## Search over pressure for a set lattice parameter a in Sc12MnCoTe4 (P-62m)

For Sc12MnCoTe4 (P-62m), the pressure is varied until the lattice parameter a comes within 0.0090 Å of 7.5117 Å. All runs use PBEsol in Quantum ESPRESSO. Runs are available only at 0, 2, 4, 6 and 8 GPa.

At 2 GPa, the first result is 7.5582 Å. A value that is too high calls for a change of setting. It is known that pressure usually shortens the lattice parameters. This points to 6 GPa. With 6 GPa, the value is 7.4643 Å. By a straight line through the last two results, the target lies at about 4.0 GPa. 4 GPa is the nearest setting that can be used. It gives 7.5092 Å. This is within the tolerance of the target. The search ends.